Locating the pressure at which MgS (rock salt) reached the desired width of the top valence band

In this section, the pressure was sought at which the width of the top valence band of MgS (rock salt) reached 2.45 eV to within 0.02 eV. The runs were made with r2SCAN in the unnamed plane-wave code. No settings other than -2, -1, 0, 0.9, 2.1, 4.5, 9, 15, 22.5 and 30 GPa could be used for the runs.

The value obtained in the first run, at 4.5 GPa, was 2.50 eV. The value was too high. Since one run alone did not indicate the direction, a second one followed at 0 GPa, giving 2.34 eV.

A straight line through the last two runs reached the target at about 3.09 GPa. The nearest available setting was 2.1 GPa, which gave 2.42 eV. Neither of the neighbouring settings 2.1 GPa and 4.5 GPa gave a result within the tolerance, although the target of 2.45 eV lay between them. Of the two, 2.1 GPa was closer, with 2.42 eV. By a straight line between the results, the target corresponded to about 3.00 GPa.